## SiGe (Cm): finding the biaxial strain in the (010) plane for a given maximum zone-centre phonon frequency without LO shift

Problem: at which biaxial strain in the (010) plane does the maximum zone-centre phonon frequency without LO shift of SiGe (Cm) reach 458.6 cm⁻¹, to within 1.0 cm⁻¹? This is answered by calculations with PBE in GPAW. Only -1.6, -0.8, 0, +0.8 and +1.6 % may be used as settings for the runs.

We start at +1.6 % and obtain 453.8 cm⁻¹. Since the first run was already at an end of the range and came out too low, all remaining settings lie on one side. 0 % is next and gives 466.2 cm⁻¹.

A straight line through the last two runs reaches the target at about +0.98 %. The nearest available setting is +0.8 %, which gives 458.7 cm⁻¹. That is close enough to the target, so we stop here.